At which biaxial strain in the (001) plane does Cs2PbCl6 (Fm-3m) have a band gap of 1.144 eV? We accept a deviation of 0.009 eV. The calculations use PBEsol in ABINIT. The available settings are -2.4, -1.2, 0, +1.2 and +2.4 %. No other values can be used.

The search starts at +2.4 %, with a result of 1.312 eV. Our first run took an end setting. The value came out too high. So we can only move in one direction. We try 0 % and get 1.303 eV. The result moved toward the target but did not reach it. So we go on to -1.2 % and get 1.224 eV. A straight line through the last two points crosses the target near -2.4 %. The closest setting we can run is -2.4 %. It gives 1.140 eV. This lies within the tolerance. The search took four runs.